The volume per atom of GaAlAs2 (Cm) is to be brought to 23.007 Å³, within 0.020 Å³, by choosing the strain along [100] under uniaxial stress. Calculations use PBEsol in VASP 6.6.1. Only the settings -1.5, -0.75, 0, +0.75 and +1.5 % are available for calculation.

At 0 %, the first run yields 22.814 Å³. The search has so far given a value that is too low. We used the fact that stretching a crystal usually gives it more volume to choose the next setting. That setting is +1.5 %. The result is 23.020 Å³. The target is met within the tolerance. The search ends with this run. Interpolating between the runs, the exact target of 23.007 Å³ lies at about +1.405 %.